# Which of the crystals of three elements has the mean nearest-neighbour distance we need

I looked for one of 13 crystals of three elements with a mean nearest-neighbour distance of 2.45 Å within 0.04 Å, calculating the candidates one by one with GFN1-xTB in tblite.

Here are the candidates with their mean atomic mass, which we already know:

```
candidate  structure  mean atomic mass (u)
In7AsP6          R3m                 76.04
Si6GeC7        I-4m2                 23.23
B5P4N             Cm                 19.20
In2AsP           R3m                 83.88
B2PN          Pmn2_1                 16.65
AuB3P3            Pm                 46.05
Si5GeC6         P3m1                 23.76
Al2AsP          P3m1                 39.96
B7As2N5        I-4m2                 21.11
W4TeS7          P3m1                 90.62
In5As2P3        Imm2                 81.69
NbW3S8         P-6m2                 75.08
AlB3P4          Imm2                 22.91
```

Within crystals of three elements, earlier results point to a larger mean nearest-neighbour distance for those with a higher mean atomic mass in most cases, so I used that as a guide.

AlB3P4 was calculated first and gave a mean nearest-neighbour distance of 1.96 Å. Since the result is below the target, I picked In7AsP6, whose mean atomic mass is higher, at 76.04 u. It came out at 2.59 Å. With the result too high, I turned to NbW3S8, which has a lower mean atomic mass (75.08 u), and obtained 2.42 Å. This crystal fits the target, so no further candidates needed checking.